**Finding the biaxial strain in the (001) plane that gives MnCoNiPt (Pmmm) a chosen Fermi velocity**

The target is a Fermi velocity of 2.523 ×10⁵ m/s for MnCoNiPt (Pmmm), within 0.010 ×10⁵ m/s. The setting to vary is the biaxial strain in the (001) plane. Each run uses PBEsol in VASP. The search is limited to the settings -1.5, 0, +1.5 and +3 %.

The search begins at 0 %. This gives 2.680 ×10⁵ m/s. The value lies above the target. The direction is not yet known. So we try −1.5 %, which gives 2.757 ×10⁵ m/s.

From the last two runs, a straight line gives about +3.1 %. We take +3 %, the nearest setting. It returns 2.521 ×10⁵ m/s. That lies within the tolerance. The search took three runs.